## Selecting among crystals that contain platinum by mean nearest-neighbour distance

One candidate at a time, SCAN+rVV10 calculations in VASP 6.6.1 give the mean nearest-neighbour distance of 14 crystals that contain platinum, until one reaches 2.7154 Å within 0.0100 Å. The known mean atomic mass of the candidates is as follows.

| candidate | mean atomic mass (u) |
|---|---|
| Al2Pt (antifluorite) | 83.0 |
| PtRu (P4/mmm) | 148.1 |
| MnPt3 (Cu3Au type) | 160.0 |
| Pt2Rh (I4/mmm) | 164.4 |
| BaPt (NiAs type) | 166.2 |
| Pt2Si (I4/mmm) | 139.4 |
| MgTiPt2 (P4/mmm) | 115.6 |
| Pt3Rh (P4/mmm) | 172.0 |
| MgPt2W (P4/mmm) | 149.6 |
| Pt3Ru (P4/mmm) | 171.6 |
| CuPt3 (P4/mmm) | 162.2 |
| Pt3Te4Se2 (R3) | 139.3 |
| PdPt2 (I4/mmm) | 165.5 |
| Sr2TiPtO6 (I4/m) | 51.4 |

Among crystals that contain platinum, a higher mean atomic mass mostly goes with a larger mean nearest-neighbour distance, according to earlier results. This guides the choice of candidates.

The first run, for Al2Pt, yields a mean nearest-neighbour distance of 2.5363 Å. Too low. The next candidate, MgTiPt2, has a higher mean atomic mass of 115.6 u and gives 2.7150 Å. This crystal meets the target of 2.7154 Å, found after two runs.